Goal: a formation energy of −0.4224 eV/atom, to within 0.0500 eV/atom. The candidates are 13 crystals of space group Cccm. r2SCAN calculations in VASP are run for one at a time. The mean atomic mass of each candidate is already known:

```
candidate	mean atomic mass (u)
HfFeNiSi2	69.8
YSc2AlN4	32.7
HfNiRuSi2	78.9
ScGeBiTe4	119.6
Sc2GeS4	41.5
HfCoNiSi2	70.5
ZrHfTi2N4	52.7
SrGa2Te4	105.4
Y2ScInN4	49.2
CaGa2Te4	98.6
BaGa2Te4	112.5
HfNiIrSi2	97.1
Ga2PbTe4	122.4
```

For crystals of space group Cccm, earlier results help. When the mean atomic mass is higher, the formation energy is mostly higher as well. The choice follows this trend.

The first candidate is SrGa2Te4. Its formation energy comes out at −0.8914 eV/atom.

The value is below the target. Next is Ga2PbTe4, with a higher mean atomic mass of 122.4 u. It gives −0.4171 eV/atom.

That is close enough to −0.4224 eV/atom. The search ends after two runs.